The question is which of 10 crystals that contain zirconium has a refractive index of 2.0, to within 0.1. The refractive index is calculated for one candidate at a time with PBEsol in VASP. From earlier work, the minimum direct gap of each candidate is as follows.

\begin{tabular}{lr}
\hline
candidate & minimum direct gap (eV) \\
\hline
BaNaZrNbO6 (F-43m) & 2.3 \\
ZrSi4C5 (I-4) & 1.9 \\
SrZrSnPbO6 (F-43m) & 3.2 \\
ZrIrSb (half-Heusler) & 1.8 \\
Zr2HfTiO8 (I-4) & 3.5 \\
ZrHfO4 (R-3m) & 3.6 \\
ZrHf3O8 (P2/m) & 3.7 \\
Zr3HfO8 (C222) & 4.0 \\
Zr2SiGeO8 (I-4) & 4.2 \\
ZrHfTi2O8 (Amm2) & 2.4 \\
\hline
\end{tabular}

The choice is steered by earlier results for crystals that contain zirconium, in which minimum direct gap and refractive index mostly move in opposite directions, a larger minimum direct gap going with a lower refractive index.

1. The calculation for ZrHfTi2O8, the first candidate, gives 2.6.
2. As the result is above the target, the next candidate should have a larger minimum direct gap. Zr2HfTiO8, at 3.5 eV, comes out at 2.4.
3. Above target, hence a candidate with a larger minimum direct gap: Zr3HfO8, with 4.0 eV, giving 2.1.

This crystal is the one sought, and the search ends.